**Selection of a crystal by band gap among crystals of space group P3m1 that contain sulfur**

Target: a band gap of 0.488 eV, within 0.060 eV. Candidates: 11 crystals of space group P3m1 that contain sulfur. Method: LDA in GPAW, one candidate per run.

Values of mean nearest-neighbour distance for each candidate, from earlier calculations, are listed below.

| candidate | mean nearest-neighbour distance (Å) |
|---|---|
| Zn5HgS6 | 2.30 |
| Zn3In2S6 | 2.34 |
| Zn2BeS3 | 2.18 |
| ZrSeS | 2.57 |
| Ga4SeS3 | 2.36 |
| NbWTeS3 | 2.47 |
| Hg8Te2Se3S3 | 2.59 |
| HfSeS | 2.55 |
| BeHgS2 | 2.18 |
| Zn3SeS2 | 2.30 |
| Cd6Te2SeS3 | 2.55 |

In earlier results for crystals of space group P3m1 that contain sulfur, mean nearest-neighbour distance and band gap mostly change in opposite directions. Candidates are chosen accordingly.

For Zn3SeS2, the first candidate, the calculated band gap is 1.570 eV.

Too high. Moving to a larger mean nearest-neighbour distance, the next run is NbWTeS3 (mean nearest-neighbour distance 2.47 Å), with a result of 0.000 eV.

Since the value is below the target, Ga4SeS3 is chosen next for its smaller mean nearest-neighbour distance of 2.36 Å. It yields 1.240 eV.

The search ends without a match. Based on the results so far and the selection rule, the wanted crystal should have a mean nearest-neighbour distance between 2.36 Å and 2.47 Å, but none of the remaining candidates falls in that range. The closest result was that of NbWTeS3, at 0.000 eV.